## Finding the right share of S replaced by Te for a target mean nearest-neighbour distance in W2MoSe3S3 (single layer)

Using PBEsol in VASP, I looked for the share of S replaced by Te at which the mean nearest-neighbour distance of W2MoSe3S3 (single layer) equals 2.542 Å to within 0.010 Å. I could only run the calculations at 0, 33.3, 66.7 and 100 %, so the answer has to come from those settings.

At 33.3 %, the result is 2.481 Å. Too low, but a single run does not show which way the value moves. A second run at 0 % gives 2.433 Å. Fitting a straight line to the last two runs points to about 76 %. The nearest setting, 66.7 %, gives 2.518 Å. By a straight line through the last two points, the target should lie around 86 %. At 100 %, the nearest setting, the result is 2.585 Å. The search finishes without a match. The target of 2.542 Å falls between the results for the neighbouring settings 66.7 % and 100 %, yet both miss it by more than the tolerance. I would pick 66.7 %, at 2.518 Å, as the closest, and a straight line between the two results crosses the target at roughly 79 %.